Target: a heat capacity at 300 K of 23.7 J/(K·mol of atoms), within 0.3 J/(K·mol of atoms), among 11 crystals that contain calcium. Each candidate is calculated in turn using PBEsol in VASP 6.6.1. Each candidate's mean atomic mass is known in advance:

| candidate | structure | mean atomic mass (u) |
|---|---|---|
| CaPd5 | P6/mmm | 95.36 |
| CaWO4 | I4_1/a | 47.99 |
| CaLa3 | Cu3Au type | 114.20 |
| CaAg3 | Cu3Au type | 90.92 |
| Sr2CaBiN | P4/mmm | 87.66 |
| Ca3Ga3Ge2SnH3 | R3 | 49.70 |
| CaRu2P2 | I4/mmm | 60.83 |
| CaMgS2 | P4/mmm | 32.13 |
| SrCaW2O8 | I-4 | 51.95 |
| Ca2MgCd3Sb4 | Cm | 92.87 |
| Ca2Pb | antifluorite | 95.79 |

The choice is guided by earlier results for crystals that contain calcium: where the mean atomic mass is higher, the heat capacity at 300 K is mostly higher too.

The first candidate is Ca3Ga3Ge2SnH3, with a heat capacity at 300 K of 20.1 J/(K·mol of atoms). That is too low. The next candidate has a higher mean atomic mass: Sr2CaBiN (87.66 u), which gives 23.8 J/(K·mol of atoms). The search ends with this crystal, which meets the target after two runs.